One at a time, 10 crystals of four elements are calculated with LDA in SIESTA 5.4.2 until one gives an effective hole mass of 0.61 mₑ within 0.02 mₑ. The structures used here come from relaxations with r2SCAN+D3(BJ). As a starting point, the table below gives the band gap of each candidate from earlier calculations.

| candidate | structure | band gap (eV) |
|---|---|---|
| ZnCdBr2Cl2 | Cm | 3.0 |
| NaSbP2Se6 | C2 | 1.3 |
| CuSbP2Se6 | C2 | 0.8 |
| WMoSeS3 | Cm | 0.9 |
| WMoTeS3 | Pm | 0.8 |
| WMoSe2S2 | Pm | 0.8 |
| AlB3AsN3 | Pmm2 | 0.9 |
| Zr4HfPtS12 | C2/m | 0.8 |
| Al2B4PN5 | P3m1 | 0.6 |
| Zr2Hf3SeS9 | Cm | 0.6 |

Earlier results for crystals of four elements indicate that those with a larger band gap mostly have a larger effective hole mass, which is used to guide the search.

1. The first candidate, WMoSeS3, gives an effective hole mass of 0.75 mₑ.
2. Since the value is too high, Al2B4PN5 is tried next, having a smaller band gap of 0.6 eV. It yields 0.20 mₑ.
3. Next is CuSbP2Se6, whose band gap of 0.8 eV is larger. Its result is 0.60 mₑ.

This crystal is the one sought, and the search ends after three runs.